From 8 crystals that contain gallium, a crystal is to be identified whose minimum direct gap is 4.0 eV, within 0.1 eV. The minimum direct gap is obtained one candidate at a time from LDA (VWN) calculations in FLEUR. Prior to the calculations, each crystal structure had been relaxed with PBEsol.

The following table gives the mean atomic mass of all candidates, as known beforehand.

```
candidate  structure  mean atomic mass (u)
ScGaO3           R3c                    33
GaN        rock salt                    42
AlGaO3           R32                    29
GaInN2          R-3m                    53
Al2GaInN4       P3m1                    37
LaAlGa2O6         R3                    40
GaInP2         P-4m2                    62
GaInP2           R3m                    62
```

The choice is guided by earlier results for crystals that contain gallium: where the mean atomic mass is higher, the minimum direct gap mostly takes a smaller value.

The first crystal calculated is LaAlGa2O6, with a result of 3.2 eV. The value is too low. Taking ScGaO3 next, whose mean atomic mass is 33 u and thus lower, gives 3.9 eV. This crystal therefore satisfies the condition, and the search ends after two runs.